For ZnAlAsSe (R3m), the lattice parameter c should come to 19.8817 Å, within 0.0400 Å, and the task is to find the share of As replaced by Sb that does this. Calculations are made with r2SCAN in the unnamed code. Runs are possible only at the following settings: 0, 33.3, 66.7 and 100 %.

First run: at 0 %, the value is 19.6286 Å. The value from the first run, taken at an end of the range, was too low. The settings left to try all lie on the same side of it. Of these, 33.3 % is next, with a result of 19.8673 Å. The target is reached at 33.3 %, where the value is 19.8673 Å. In total, two runs were made.